Calculations with PBE+D3 in Quantum ESPRESSO 7.5 are used to find the pressure at which Zn2SeS (P3m1) attains a change in volume per atom of -0.7 %, to within 0.1 %. Runs can be carried out at 0.5, 1, 1.5 and 2 GPa, and at no other setting.

The search begins at 1 GPa, where the result is -1.3 %. As the value falls short of the target and the direction of change is not yet known, a further run at 1.5 GPa is made. It yields -2.0 %.

A straight line through the last two runs reaches the target at about 0.57 GPa. The nearest available setting is 0.5 GPa, which gives -0.7 %. The target of -0.7 % is thereby met within the tolerance, and the search ends after three runs.